We want the share of Al replaced by Sn at which Al5GaN6 (Cm) has a distance to the site's neighbours of 1.9085 Å, within 0.0100 Å. To find it, runs are made with CHGNet 0.3.0 in the chgnet package. The choice of settings is limited to 0, 6.67, 10 and 20 %, and no further values can be calculated.

We begin at 6.67 %, which gives 2.0775 Å. That is too high, and one run does not show which way to go, so a second run is made at 20 %. It gives 2.1101 Å. The last step led away from the target, so we change direction and run at 0 %. The result is 1.9053 Å. The result falls within the tolerance, so no further runs are needed. In all, three runs were made. An interpolation between the runs puts the point of exactly 1.9085 Å at roughly 0.12 %.

All of the runs set out above are collected in the following table, in the order in which they were made.

| share replaced (%) | mean distance to neighbours (Å) |
|---|---|
| 6.67 | 2.0775 |
| 20 | 2.1101 |
| 0 | 1.9053 |